Search among crystals of two elements for a target Debye temperature

This search covers 12 crystals of two elements. It looks for a Debye temperature of 344.7 K, within 10.0 K. Each run is a PET-OMat-S calculation in UPET 0.3.1 for a single candidate. Known values of the mean nearest-neighbour distance from earlier calculations are listed for all candidates.

| candidate | mean nearest-neighbour distance (Å) |
|---|---|
| SiSn3 (P-4m2) | 2.7175 |
| NiRu3 (P-6m2) | 2.5959 |
| Al6Co (Immm) | 2.6495 |
| FeNi (P4/mmm) | 2.5026 |
| MnFe3 (P2/m) | 2.4347 |
| ThFe2 (cubic Laves) | 2.7565 |
| MnPd4 (I4/mmm) | 2.7128 |
| NiPd (P4/nmm) | 2.5260 |
| Mn8N (Fm-3m) | 2.0479 |
| VRh3 (Cu3Au type) | 2.6873 |
| YGa2 (P6/mmm) | 2.6853 |
| LaAg (CsCl type) | 3.3209 |

Earlier results cover crystals of two elements. Within this group, the Debye temperature is mostly lower when the mean nearest-neighbour distance is larger. This trend guides the next choice.

The first calculation is for NiRu3. The result is 487.2 K. The value lies above the target. So the next candidate should have a larger mean nearest-neighbour distance. ThFe2 is chosen, at 2.7565 Å. Its result is 141.5 K. By a straight line through the last two points, the target needs a mean nearest-neighbour distance of about 2.6621 Å. Of the remaining crystals, Al6Co is closest with 2.6495 Å. It yields 427.7 K. A linear estimate from the last two results gives a mean nearest-neighbour distance of about 2.6805 Å. The closest remaining candidate is YGa2, with 2.6853 Å. Its result is 340.4 K. The tolerance is met. This crystal is the result of the search.